# Finding a crystal of the required maximum zone-centre phonon frequency without LO shift among crystals that contain oxygen

Runs with PET-MAD-S 1.6 in UPET are made on 12 crystals that contain oxygen, one candidate at a time, to find one with a maximum zone-centre phonon frequency without LO shift of 645 cm⁻¹ to within 20 cm⁻¹. Earlier calculations give the following values of mean nearest-neighbour distance for the candidates.

| candidate | structure | mean nearest-neighbour distance (Å) |
|---|---|---|
| Ta3VO10 | Amm2 | 1.818 |
| Sc2O3 | Ia-3 | 2.085 |
| V2In4O7 | P-3m1 | 1.972 |
| VGaPb2O6 | P4/mmm | 2.052 |
| InSi2PO8 | I-4m2 | 1.687 |
| Zr2N2O | I4/mmm | 2.044 |
| BaCdW2O8 | I-4 | 1.916 |
| TeSO6 | R-3 | 1.700 |
| BaTiO3 | P4mm | 2.086 |
| MoSe3O12 | P4mm | 1.695 |
| MgO | zinc blende | 1.977 |
| Ca3SiO | Pm-3m | 2.540 |

Previous results suggest that, for crystals that contain oxygen, the maximum zone-centre phonon frequency without LO shift is mostly lower where the mean nearest-neighbour distance is larger. Candidates are picked with this in mind.

A first run on MoSe3O12 returns a maximum zone-centre phonon frequency without LO shift of 1035 cm⁻¹.

Since that is too high, Sc2O3 is run next for its larger mean nearest-neighbour distance (2.085 Å). It gives 648 cm⁻¹.

This crystal meets the target of 645 cm⁻¹, so no further candidates need checking.